Among 12 crystals that contain aluminium, one with an effective electron mass of 0.588 mₑ, within 0.100 mₑ, was sought. Candidates were calculated one after another with MS2 in VASP. The crystal structures had been relaxed with PBEsol before these calculations.

Values of band gap for all candidates were available from earlier calculations and are tabulated below.

```
candidate   structure  band gap (eV)
Sc2AlIn2N5         Cm            2.2
La2ScAlO6          Cm            3.4
AlGaIn2N4        P3m1            0.5
AlIn3SbP3         R3m            0.6
ScAlO3            R3c            5.3
AlIn2SbAs2       P3m1            0.3
ScAlBi2O6          R3            1.9
Sc2AlGaO6          R3            4.9
AlGa2BN4           Pm            2.7
YAlN2        I4_1/amd            1.3
AlGaInAs3        Imm2            0.9
ScAlGa2O6          R3            4.3
```

The choice of candidates followed a trend seen in earlier results for crystals that contain aluminium: where the band gap was larger, the effective electron mass was mostly larger as well.

For ScAlO3, the first candidate, the result was 3.512 mₑ.

The result lay above the target. The next candidate, AlIn3SbP3, had a smaller band gap (0.6 eV) and gave 0.123 mₑ.

A straight line through the last two results put the target at a band gap of about 1.2 eV. Of the remaining candidates, YAlN2 came nearest (1.3 eV) and gave 0.342 mₑ.

A straight line through the two latest results set the target near a band gap of 2.1 eV, so Sc2AlIn2N5, at 2.2 eV, was calculated next. It gave 0.570 mₑ.

It matched 0.588 mₑ within the tolerance, which identified it as the crystal looked for. The search took four runs.